Finding the biaxial strain in the (001) plane that gives AlAg (Pm) a chosen mean nearest-neighbour distance

Task: find the biaxial strain in the (001) plane at which AlAg (Pm) has a mean nearest-neighbour distance of 2.744 Å, give or take 0.005 Å. Each run uses r2SCAN in VASP. Only a fixed set of settings is allowed: -1.5, 0, +1.5 and +3 %.

A first calculation at 0 % gives 2.755 Å. The current value is too high. It is known that stretching a crystal usually moves its atoms apart. This points towards -1.5 %, which gives 2.728 Å. We stop here with no setting found. Between the neighbours -1.5 % and 0 %, the results straddle 2.744 Å. Neither is within the tolerance. 0 % is nearest, giving 2.755 Å. A straight line through both results hits the target at around -0.6 %.